A target mean nearest-neighbour distance of 2.521 Å, with a tolerance of 0.010 Å, is set for LiBr (rock salt). The required pressure is located by calculations with PET-OMAD-S in UPET. No settings other than 0, 5, 10 and 15 GPa can be used for runs.

The initial calculation is performed at 5 GPa and yields 2.593 Å.

Because pressure usually brings the atoms closer together, and the value so far is too high, the search was moved to 10 GPa. A value of 2.519 Å was found. The tolerance is met, and the search is concluded after two runs.